The question is which of 14 crystals of space group Fm-3m has a band gap of 3.71 eV. A tolerance of 0.20 eV is allowed. Each candidate is calculated one at a time with vdW-DF-C09 in SIESTA 5.4.2. All structures had been relaxed with PBEsol before this step.

The table below lists the known mean atomic mass of each candidate.

| candidate | mean atomic mass (u) |
|---|---|
| Sr2ZrSnO6 | 48.12 |
| GaRu3 | 93.23 |
| Na2ScInF6 | 31.97 |
| Ba2ZrSnO6 | 58.06 |
| Ca2ZrSnO6 | 38.61 |
| ZrSnPb2O6 | 72.03 |
| La2ScGaO6 | 48.85 |
| Rb2ScInF6 | 44.47 |
| La2TiZnO6 | 48.71 |
| YTaGe2O6 | 51.11 |
| ScInAg2F6 | 48.95 |
| AlAg3 | 87.65 |
| AlRu3 | 82.55 |
| Mn3Ga | 58.63 |

The choice rests on earlier results for crystals of space group Fm-3m. There, a higher mean atomic mass mostly comes with a smaller band gap. AlAg3 is calculated first. Its band gap is 0.00 eV. The result lies below the target. So we move to a lower mean atomic mass. Rb2ScInF6, with 44.47 u, gives 3.75 eV. This crystal is the one we were looking for. The search ends.